Question: at which biaxial strain in the (0001) plane does the density of Y2Ni2BiSb (R3m) reach 7.990 g/cm³, within 0.030 g/cm³? Answered with PET-OMat-S calculations in UPET 0.3.1. Runs are limited to -3, -1.5, 0, +1.5 and +3 %.

The first run, at +3 %, gives 7.563 g/cm³. The last result is too low, and stretching a crystal usually lowers its density. The next run therefore uses 0 % and gives 7.857 g/cm³. From a linear estimate, the target lies at about -1.4 %. Running the nearest setting, -1.5 %: 8.008 g/cm³. That is near enough to 7.990 g/cm³, so the search ends after three runs.